Task: find the uniaxial strain along z at which the band gap of CdS (wurtzite) reaches 0.96 eV, within 0.01 eV. Each trial is an LDA calculation in the unnamed plane-wave code. You may choose from 0, +0.6, +1.2, +1.8, +2.4 and +3 %, and no other settings are possible.

At +1.2 %, the first run gives 0.98 eV. At this point the result is too high, but one run cannot show the direction. A second run at 0 % yields 1.03 eV. A straight line through the last two runs reaches the target at about +1.68 %. The nearest available setting is +1.8 %, which gives 0.95 eV. The target of 0.96 eV is now met within the tolerance, and the search is complete.